Goal: find the pressure that brings the minimum direct gap of ZnSnO3 (C2/m) to 3.211 eV, give or take 0.010 eV. Method: PBE0@PBE, code: GPAW. Keep in mind that the geometries were taken from a PBE relaxation done beforehand. Runs are possible only at 0, 1.5, 3 and 6 GPa.

A first calculation at 0 GPa yields 3.091 eV.

With the first run at an end of the range and its value too low, there is just one side left to search. Next in line is 3 GPa, giving 3.210 eV.

That meets the target of 3.211 eV within the tolerance, so no further runs are needed.